We search for the share of Te replaced by S that gives CdTe (zinc blende) a density of 5.68 g/cm³ within 0.04 g/cm³. The density is calculated with SCAN in VASP 6.6.1. Only the settings 0, 25, 50, 75 and 100 % are available for calculation.

The first run, at 100 %, gives 4.77 g/cm³. A value that is too low at the end of the range leaves only one direction open. This was the case for the first run. The next run used 75 %. The calculation gave 5.08 g/cm³.

The last two runs, joined by a straight line, point to about 27 %. The closest available setting, 25 %, gives 5.56 g/cm³. The last step went the right way but not far enough. The next run, further on at 0 %, gives 5.74 g/cm³. The search stops at the neighbouring settings 0 % and 25 %. The target of 5.68 g/cm³ lies between the two results. Neither of them is within the tolerance. We report 0 % as the closest, with 5.74 g/cm³. A straight-line estimate between the two gives about 8 %.

The table below summarizes the runs described above in their original sequence.

| share replaced (%) | density (g/cm³) |
|---|---|
| 100 | 4.77 |
| 75 | 5.08 |
| 25 | 5.56 |
| 0 | 5.74 |